Screening crystals of four elements for a set value of volume per atom

Which of 12 crystals of four elements has a volume per atom of 13.21 Å³, within 0.80 Å³? The volume per atom is calculated with PET-OMat-S+D3(BJ) in UPET 0.3.1, one candidate at a time. The mean atomic mass of each candidate is already known and is listed below.

```
candidate,mean atomic mass (u)
TaNbAg2O6 (R3),59
GaInTeSe (Cm),98
Ti2InNi2P (R3m),60
Cs2Ca2BrCl5 (I4/mmm),60
BaTi2PbO6 (Amm2),54
GeSnSe2S2 (Pm),69
Ga4InAs2P3 (P1),64
CuBiSCl2 (Cmcm),75
Al2GaSbAs2 (Imm2),66
Cs2AgBiCl6 (Fm-3m),80
Na2AlNiF7 (Imma),24
CsMgAgSe2 (P-4m2),85
```

For crystals of four elements, earlier results indicate that the volume per atom is mostly larger where the mean atomic mass is higher. This serves as a guide.

The calculation for Na2AlNiF7, the first candidate, yields 11.98 Å³. To raise the value, a candidate with a higher mean atomic mass is taken: BaTi2PbO6, at 54 u. The result is 13.00 Å³. The result matches the target of 13.21 Å³ within the tolerance. This crystal is the one looked for.